## Selecting among crystals of two elements by density

Task: find which of 11 crystals of two elements has a density of 11.9 g/cm³, within 0.4 g/cm³. Density is calculated one candidate at a time with AM05+SOC in VASP 6.6.1.

Each candidate's mean atomic mass is known in advance:

```
candidate           mean atomic mass (u)
Ta3Nb (Fm-3m)                     158.94
SnO2 (rutile)                      50.24
TaN (rock salt)                    97.48
RuSi (CsCl type)                   64.58
TaAs (rock salt)                  127.94
TiS (NiAs type)                    39.96
Ta3Mo (Fm-3m)                     159.70
TeO3 (R-3c)                        43.90
GaAs (zinc blende)                 72.32
NaPd (Fd-3m)                       64.70
GaN (zinc blende)                  41.87
```

Among crystals of two elements, a higher mean atomic mass has mostly gone with a higher density in earlier results. The search uses this to choose candidates. First run: GaAs, giving 5.3 g/cm³. TaAs follows, chosen for its higher mean atomic mass of 127.94 u. Result: 12.1 g/cm³. That meets the target within the tolerance. This crystal is the one sought, and the search ends here.